## Crystals that contain ruthenium: search for a given density of states near the Fermi level

We searched 10 crystals that contain ruthenium for one with a density of states near the Fermi level of 0.73 states/eV per atom (within 0.02 states/eV per atom). Candidates were calculated one after another with PBEsol in Elk 10.4.9.

The table below gives the known mean atomic mass of each candidate.

```
candidate  structure  mean atomic mass (u)
RuMo         WC type                    99
HfRuN2         P-6m2                    77
GaRu       CsCl type                    85
LaRu2Si2      I4/mmm                    79
RuSi2       fluorite                    52
LaRuSi        P4/nmm                    89
PtRu2      CdI2 type                   132
TiAlNiRu        P4mm                    59
Al2Ru          P-3m1                    52
NbPtRu2      Heusler                   123
```

Among crystals that contain ruthenium, a higher mean atomic mass had mostly gone with a higher density of states near the Fermi level in earlier results, and we chose candidates accordingly. First calculated was LaRu2Si2, with a density of states near the Fermi level of 0.43 states/eV per atom. The result fell short of the target, so we went to RuMo, whose mean atomic mass of 99 u is higher. It gave 0.89 states/eV per atom. From a linear estimate through the last two results, the target lay near a mean atomic mass of 92 u. Of the candidates left, LaRuSi came closest with 89 u. It gave 0.72 states/eV per atom. So this was the crystal in question, found after three runs.